This entry records a search over pressure for CuAg2Sn (P3m1). The target is a mean nearest-neighbour distance of 2.758 Å, within 0.003 Å, and each run is a SevenNet-0 calculation in SevenNet 0.13.0. The available runs cover 0, 2.5, 5 and 7.5 GPa and nothing in between.

I start at 0 GPa and get 2.780 Å. At this point the value was too high, and it is known that pressure usually brings the atoms closer together. Following that, I tried 2.5 GPa, which gave 2.759 Å. This result meets the target within the tolerance, and two runs were enough.